Screening crystals of space group Cm for a target shear modulus

This section reports on a search among 10 crystals of space group Cm for one with a shear modulus of 19.90 GPa, with a tolerance of 2.00 GPa. Each candidate is calculated in turn with MACE-MPA-0 in MACE.

For each candidate, the mean nearest-neighbour distance has been determined in earlier calculations. These values are as follows.

| candidate | mean nearest-neighbour distance (Å) |
|---|---|
| CoNiPd2 | 2.56 |
| AlGaPN | 2.07 |
| La4S5O | 2.68 |
| YAl4Ga3N8 | 1.93 |
| ZrHfTi2N4 | 2.16 |
| AlGa4Sb2As3 | 2.53 |
| GeSn3C2 | 2.28 |
| Sc2AlGa3P3N3 | 2.07 |
| Co5Cu | 2.46 |
| Zr2Sn2SeS7 | 2.59 |

Among crystals of space group Cm, earlier results indicate that a larger mean nearest-neighbour distance mostly goes with a lower shear modulus. The selection of candidates is guided accordingly.

The first candidate is CoNiPd2, whose shear modulus comes out as 68.76 GPa. Since the value exceeds the target, the next candidate was chosen with a larger mean nearest-neighbour distance. This is La4S5O, at 2.68 Å, and the result was 21.40 GPa. The result matches the target of 19.90 GPa, so this is the crystal that was looked for.